Finding the biaxial strain in the (010) plane that gives SrAg4PbO4 (C2) a chosen density

The aim here is a density of 7.028 g/cm³ for SrAg4PbO4 (C2), to within 0.010 g/cm³, by adjusting the biaxial strain in the (010) plane. Each trial is a calculation with MACE-MPA-0 in MACE 0.3.16. The calculations can only be carried out at a fixed set of settings, namely -3, -1.5, 0, +1.5 and +3 %.

The search opens at +3 %, with a result of 6.781 g/cm³.
The value so far is too low. Since stretching a crystal usually lowers its density, the next setting to try is +1.5 %, on the side this points to. It gives 6.848 g/cm³.
A linear estimate from the last two runs puts the target near -2.5 %. The nearest setting we can use is -3 %, and it yields 7.024 g/cm³.
This result is within the tolerance, which brings the search to an end.